Finding a target uniaxial stress for NiPtRu2Ge4 (Pm) by varying the strain along [100] under uniaxial stress

At which strain along [100] under uniaxial stress does the uniaxial stress of NiPtRu2Ge4 (Pm) reach 1.63 GPa, within 0.30 GPa? We answer this with calculations using PBEsol in VASP 6.6.1. Runs are available at -2, -1, +1 and +2 % and at no other settings.

Starting at −1 %, the calculation returns −1.63 GPa.

A value that is too low can be corrected with some basic physics: more stretching needs more tensile stress. So we move to +1 %. This gives 1.56 GPa.

This is within the tolerance of the target, so the search ends here after two runs.